At which pressure does the lattice parameter c of MnAu2 (I4/mmm) reach 8.7044 Å, within 0.0200 Å? Runs with CHGNet 0.3.0 in the chgnet package answer this. The choice is limited to 0, 5, 10 and 15 GPa, since calculations are possible at these settings and at no others.

Starting at 0 GPa, the result is 8.6608 Å. The search began at the limit of the available settings, and the result there was too low. With only one direction left open, the next run took 10 GPa and returned 8.8091 Å. A straight line through the last two runs reaches the target at about 2.9 GPa. The nearest available setting, 5 GPa, gives 8.7426 Å. Between the adjacent settings 0 GPa and 5 GPa the result crosses 8.7044 Å, but neither lands within the tolerance, so no available setting fits. The nearest result is 8.7426 Å, from 5 GPa. A straight line through both results meets the target at roughly 2.7 GPa.